Looking for the right elastic constant C11 among crystals of four elements

We are looking for a crystal with an elastic constant C11 of 163.3 GPa, within 10.0 GPa, among 10 crystals of four elements. The elastic constant C11 of each candidate is calculated with PBEsol in VASP 6.6.1, one by one. The mean nearest-neighbour distance of every candidate is known from previous calculations. Here they are:

```
candidate	structure	mean nearest-neighbour distance (Å)
GaInB2N4	I-4	1.71
CsKIBr	P4mm	3.41
Zr4Zn3SnO12	Im-3	2.08
Sr2NiCuP2	P-6m2	2.57
Al3Ga2As4P	I-4m2	2.43
AlGaIn2As4	P3m1	2.50
Sr2NbSnO6	P4/mmm	2.19
CsMg4AsN2	P4/mmm	2.40
Li3VTe3S	R3m	2.37
Ga2CuAgO4	P-6m2	1.95
```

Earlier results for crystals of four elements offer a useful guide: those with a larger mean nearest-neighbour distance mostly have a lower elastic constant C11.

First up is Zr4Zn3SnO12, and its elastic constant C11 is 338.7 GPa. That is too high, so the next pick has a larger mean nearest-neighbour distance: Sr2NiCuP2, at 2.57 Å. It gives 166.4 GPa. With this result, the search is over: this is the crystal we wanted, found after two runs.